The question addressed is which of 12 crystals that contain oxygen has a refractive index at 589 nm of 2.248, within 0.030. The refractive index at 589 nm is calculated one candidate at a time with HSE06 in VASP 6.6.1.

Values of band gap from earlier calculations are given below for each candidate.

```
candidate         structure  band gap (eV)
Mg5ZnO6               P-6m2          4.376
SrSnO3                 Imma          3.494
GeSnO4                  I-4          4.712
NaNbO3                 P4mm          3.140
Ba2TaBiO6              C2/m          3.534
MgO               rock salt          6.564
VCuO3                   R-3          1.693
Mg4SeO3               Pm-3m          4.674
LiO                P4_2/mnm          5.493
Mg5HgO6               P-6m2          1.103
SiSn6O8               F-43m          2.246
YAlO3      cubic perovskite          4.415
```

Among crystals that contain oxygen, a larger band gap has mostly been found together with a lower refractive index at 589 nm in earlier results. The choice of the next candidate is guided by this.

A first calculation was made for NaNbO3, giving 2.083.

Since the result was too low, SiSn6O8 was chosen next for its smaller band gap of 2.246 eV. A value of 2.266 was obtained.

This crystal is therefore taken to be the one sought, and the search is concluded after two runs.